For InAs (zinc blende), we look for the share of As replaced by P that brings the volume per atom to 26.76 Å³, allowing a tolerance of 0.05 Å³. Each run is a GFN1-xTB calculation in tblite 0.8.0. Keep in mind that runs are possible at 0, 25, 50, 75 and 100 % and at no other settings.

A first run at 75 % gives a value of 26.92 Å³. Since the result is too high and one run does not show which way to move, a second run follows at 50 %. It yields 27.25 Å³. Since the last change went in the wrong direction, we turn to 100 %, on the opposite side. The result is 26.67 Å³. No available setting meets the target of 26.76 Å³. It lies between the results for the neighbouring settings 75 % and 100 %, yet both miss it by more than the tolerance. The best we can offer is 100 %, which gives 26.67 Å³, and a linear interpolation puts the target at roughly 91 %.